Among 13 crystals of space group P6_3/mmc, we searched for one with a formation energy of −2.36 eV/atom, within 0.10 eV/atom, calculating the formation energy with PBE+U in VASP for one candidate at a time. The following table contains the mean atomic mass of all candidates, which was known in advance.

| candidate | mean atomic mass (u) |
|---|---|
| EuRu2Ge | 107 |
| Cs2KCo2F9 | 42 |
| Sr3VIr2O9 | 56 |
| RbNa2Ni3F9 | 32 |
| Gd2DyNi7C2 | 76 |
| K3NiSi2O7 | 26 |
| BaSrCr2O6 | 42 |
| CsK2V2F9 | 35 |
| LiCr2AgO4 | 35 |
| Rb3ZnFe2F9 | 40 |
| Rb3Mg2FeF9 | 35 |
| Cs2RbCo3F9 | 47 |
| Eu2ReTc3 | 130 |

Among crystals of space group P6_3/mmc, a higher mean atomic mass had mostly gone with a higher formation energy in earlier results, and this was used to select the next candidate. For BaSrCr2O6, calculated first, the formation energy came out as −2.57 eV/atom. The value lay below the target, and the search moved to a higher mean atomic mass. The candidate Cs2RbCo3F9, with a mean atomic mass of 47 u, gave −2.63 eV/atom. Against the expected tendency, Cs2RbCo3F9 gave a value further from the target. The mean atomic mass was therefore not the only factor, and the search went on. As the result was too low, Sr3VIr2O9 followed, with a higher mean atomic mass of 56 u. It gave −2.30 eV/atom. The result met the target of −2.36 eV/atom within the tolerance, and this crystal was taken as the one sought.